### A target longitudinal speed of sound among crystals of space group P3m1 that contain tin

The task: find one of 14 crystals of space group P3m1 that contain tin whose longitudinal speed of sound is 3.656 km/s, within 0.100 km/s. We calculate candidates one by one with PET-OMat-S in UPET 0.3.1.

Each candidate comes with a known mean atomic mass, listed below.

| candidate | mean atomic mass (u) |
|---|---|
| Ge6SnPb | 95 |
| Y2MgAu2Sn | 119 |
| ZnSnN2 | 53 |
| MgSnN2 | 43 |
| Li18Si3Sn5 | 31 |
| Si4GeSn2C5 | 40 |
| CuPd2Sn | 99 |
| CoSnN2 | 51 |
| CoAgAu4Sn6 | 139 |
| Si12Sn3C | 44 |
| Si3Ge2Sn | 58 |
| CuAuSn2 | 124 |
| NiCuSn3 | 96 |
| CoCuPdSn | 87 |

For crystals of space group P3m1 that contain tin, earlier results link the two properties: when the mean atomic mass is higher, the longitudinal speed of sound is mostly lower. We choose candidates with this in mind.

We start with CoSnN2. The result is 4.869 km/s.

Above the target. Next comes Ge6SnPb, with a higher mean atomic mass of 95 u. It gives 3.407 km/s.

The last two results give a linear estimate: a mean atomic mass of about 88 u. We take CoCuPdSn, at 87 u, as the nearest remaining candidate. It gives 3.660 km/s.

This is within the tolerance of the target, and the search stops after three runs.